This section follows a search for the share of Si replaced by Ge at which the formation energy of W2MoSi6 (C222) equals -0.17 eV/atom within 0.02 eV/atom, using PBEsol in GPAW. We cannot choose the setting freely, because runs are possible only at 0, 33.3, 50, 83.3 and 100 %.

At 100 %, the starting point, the result is -0.05 eV/atom.

Since the first run, made at the end of the range, gave a value that was too high, every setting that could lower it lies on the same side. We take 50 % next and find -0.21 eV/atom.

The target is now enclosed by the runs at 50 % and 100 %. A run at 83.3 %, in between, gives -0.10 eV/atom.

Since 50 % and 83.3 % are adjacent settings and the target of -0.17 eV/atom lies between their results, the search cannot be refined any further. Neither result is within the tolerance. We report 50 % as the closer one, with -0.21 eV/atom. Drawing a straight line between the two results, the target would be reached at about 62 %.